**Search for the pressure that gives Ti2CS (P6_3/mmc) the wanted mean nearest-neighbour distance**

Here the question is at what pressure the mean nearest-neighbour distance of Ti2CS (P6_3/mmc) comes to 2.204 Å within 0.001 Å, and it is answered by LDA calculations run in VASP 6.6.1. Runs are restricted to 0, 2, 4 and 8 GPa.

A value of 2.210 Å is obtained in the first run, at 0 GPa.

It is known that pressure usually brings the atoms closer together. With the current value too high, 4 GPa is chosen next and yields 2.197 Å.

Next, 2 GPa is chosen as the available setting nearest to 1.8 GPa, where a straight line through the last two results meets the target. It gives 2.203 Å.

Since this is within the tolerance, no further runs are needed, and the search is complete after three runs.